To determine which of 11 crystals that contain platinum has a density of 10.074 g/cm³ (tolerance 0.400 g/cm³), successive PBE calculations were performed in GPAW, one candidate at a time.

The mean atomic mass of every candidate is known in advance and is given in the following table.

| candidate | mean atomic mass (u) |
|---|---|
| Al3Pt (C2/m) | 69.01 |
| ZnPtSe2 (C2/m) | 104.60 |
| Ti2PdPtSi4 (Pm) | 63.70 |
| Ti2NiPtSn2 (R3m) | 97.82 |
| PtO2 (rutile) | 75.69 |
| PtW (P4/mmm) | 189.46 |
| HgPt5P (P4/mmm) | 172.42 |
| AgPtRu4 (P4/mmm) | 117.87 |
| Zn3AlPt3Sn (Amm2) | 115.88 |
| HgPt (P4/mmm) | 197.84 |
| ZnGa8Pt (C222) | 81.82 |

For crystals that contain platinum, previous calculations indicate that those with a higher mean atomic mass mostly also have a higher density, and the next candidate was chosen on this basis.

The search started with HgPt, yielding 18.136 g/cm³.

To lower the value, a candidate with a lower mean atomic mass was selected. Zn3AlPt3Sn, with 115.88 u, gave 12.071 g/cm³.

Fitting a straight line to the last two results suggests a mean atomic mass of roughly 88.89 u. ZnGa8Pt, at 81.82 u, is the closest of the candidates left and gave 7.265 g/cm³.

Linear estimation from the two most recent results points to a mean atomic mass of about 101.73 u. Among the remaining crystals, ZnPtSe2, with 104.60 u, is closest and gave 8.111 g/cm³.

On the basis of the results obtained so far and the rule that guided the search, the sought crystal should have a mean atomic mass between 104.60 u and 115.88 u. None of the untried candidates falls within this range. The closest value found was that of ZnPtSe2, at 8.111 g/cm³.